The goal is a density of 7.80 g/cm³ for W18O49 (P2/m), within 0.01 g/cm³. We look for the biaxial strain in the (001) plane that gives it. The runs use PET-MAD-S 1.6 in UPET. The catch is that runs exist for -0.75, 0, +0.75 and +1.5 % and for nothing in between.

At 0 %, the first run gives 7.72 g/cm³.

Right now we are too low. From physics, stretching a crystal usually lowers its density. So the next run should use -0.75 %. That run gives 7.80 g/cm³.

This meets the target 7.80 g/cm³ within the tolerance. No more runs are needed.